## Finding the pressure at which LiF (rock salt) reaches a wanted minimum direct gap

This search targets a minimum direct gap of 9.7 eV (within 0.1 eV) for LiF (rock salt), varying the pressure. All runs use PBEsol in VASP. Runs can be performed at 0, 3, 6 and 12 GPa, but not at any intermediate setting.

The first calculation, at 12 GPa, yields 10.3 eV. A value that is too high at an end setting leaves only one direction open. Moving that way, we try 6 GPa next and find 9.7 eV. That result meets the target of 9.7 eV within the tolerance, and we stop after two runs.